### Finding the pressure at which InAs (zinc blende) reaches a target density

The aim is the pressure that brings the density of InAs (zinc blende) to 5.791 g/cm³, within 0.020 g/cm³. Calculations with GFN1-xTB in tblite 0.8.0 answer this. Computations were restricted to 0, 1, 2, 3 and 4 GPa.

The first run, at 0 GPa, gives 5.595 g/cm³.

As pressure raises the density and the result so far is too low, the search moves to 2 GPa, giving 5.793 g/cm³.

This lies within tolerance, so the search stops after two runs.